Here the target is a band gap of 1.75 eV, within 0.10 eV. There are 17 films that contain magnesium to choose from. We work through them one at a time with PBE in VASP. The table shows the mean nearest-neighbour distance for every candidate, taken from earlier calculations.

| candidate | crystal structure | film | mean nearest-neighbour distance (Å) |
|---|---|---|---|
| Mg3CdO4(010) | Cm | 8.4 Å | 1.9760 |
| Li2MgCd(110) | Heusler | 9.5 Å | 2.9134 |
| MgSiN2(100) | Pna2_1 | 8.0 Å | 1.7725 |
| MgHg2SeS2(11-20) | P3m1 | 8.5 Å | 2.4913 |
| MgAl2(0001) | CdI2 type | 7.2 Å | 2.9839 |
| Mg3Zn2O5(110) | I4/mmm | 4.3 Å | 2.1220 |
| BaMg2N2(110) | P2/m | 8.0 Å | 2.1747 |
| EuMg(110) | CsCl type | 11.3 Å | 3.3857 |
| Mg2ZnCdO4(11-20) | P3m1 | 5.0 Å | 1.9588 |
| MgPbSeS(11-20) | R3m | 4.0 Å | 2.5435 |
| Mg3Br4F2(100) | I4/mmm | 7.8 Å | 2.2767 |
| Mg2SO(110) | P4/mmm | 4.9 Å | 2.2014 |
| MgSiAs2(010) | Pna2_1 | 12.6 Å | 2.4118 |
| MgZnO2(11-20) | P-6m2 | 7.0 Å | 1.9783 |
| MgHgS2(11-20) | R3m | 6.2 Å | 2.4333 |
| Mg2Zn(110) | C2/c | 8.6 Å | 2.8825 |
| MgNi2AgGe2(100) | Pmn2_1 | 8.1 Å | 2.4709 |

We use a rule from earlier results for films that contain magnesium. A larger mean nearest-neighbour distance usually comes with a smaller band gap. This guides the choice.

First up is MgZnO2(11-20), with a result of 1.31 eV. The value falls short. We choose MgSiN2(100) next, since its mean nearest-neighbour distance, 1.7725 Å, is smaller. It gives 2.11 eV. The last two results, joined by a straight line, point to a mean nearest-neighbour distance of roughly 1.8651 Å. Next: Mg2ZnCdO4(11-20) (1.9588 Å), result 1.74 eV. That matches 1.75 eV. The search ends after three runs.